We want to find the pressure at which the volume per atom of SiC (P6_3mc) reaches 10.131 Å³, within 0.020 Å³. To answer this, we run PET-MAD-S 1.6 calculations in UPET 0.3.1. We are restricted here to a fixed set of settings, namely 0, 2.5, 5, 7.5 and 10 GPa.

We begin at 0 GPa, which gives 10.357 Å³. We know that pressure lowers the volume per atom. With the current value too high, this points to 2.5 GPa as the next setting, and the run there gives 10.234 Å³. A linear estimate from the last two runs points to about 4.6 GPa. The nearest setting we can use is 5 GPa, and it gives 10.118 Å³. The result is within the tolerance of the target value, so no further runs are needed. In total the search took three runs.

The following table gathers every run discussed so far, listed in the order in which they were performed.

```
pressure (GPa),volume per atom (Å³)
0,10.357
2.5,10.234
5,10.118
```